## Picking out a crystal of wanted density from crystals of space group Fm-3m

Which of 13 crystals of space group Fm-3m has a density of 6.54 g/cm³, within 0.30 g/cm³? We calculate the density one candidate at a time with LDA in VASP.

The table below lists the mean atomic mass of each candidate, which is already known.

| candidate | mean atomic mass (u) |
|---|---|
| AgPt3 | 173.28 |
| Cs2AgBiBr6 | 106.21 |
| RbTl3 | 174.65 |
| TlCuF6 | 47.74 |
| Ti3Sn | 65.58 |
| SrCd3 | 106.21 |
| K3Na | 35.07 |
| Ti3Ta | 81.14 |
| LiCd3 | 86.04 |
| GaAs3 | 73.62 |
| RbBa3 | 124.36 |
| Rb3Na | 69.85 |
| Li3Au | 54.45 |

Earlier results for crystals of space group Fm-3m show that those with a higher mean atomic mass mostly have a higher density. This guides the choice of candidates.

1. Starting from TlCuF6, the calculated density is 5.07 g/cm³.
2. Since the result falls short, the next pick has a higher mean atomic mass: Ti3Sn at 65.58 u, yielding 6.52 g/cm³.

This crystal is the one sought, so the search ends after two runs.